This search asks at which biaxial strain in the (110) plane the density of ZnGeP2 (I-42d) reaches 4.17 g/cm³, within 0.01 g/cm³. HSEsol+SOC calculations in the unnamed code answer it. The data set contains runs at -1, -0.5, 0, +0.5 and +1 % only.

We start at 0 % and obtain 4.24 g/cm³. The current value is too high, and stretching a crystal usually lowers its density. The search therefore continues with +1 %, where it finds 4.17 g/cm³. The result is close enough to the target, and no further run is needed.